Which pressure puts the minimum direct gap of Au4NF (P-43m) at 1.149 eV, within 0.008 eV? Calculations with B3LYP in VASP settle it. The structures were relaxed with PBEsol beforehand. Runs are only available at 0, 2.5, 5 and 10 GPa.

At 0 GPa the result is 1.104 eV.

2.5 GPa comes next, because the first run sat at the limit of the settings and fell short, leaving only one side. It gives 1.147 eV.

This is within the tolerance, and the search is done.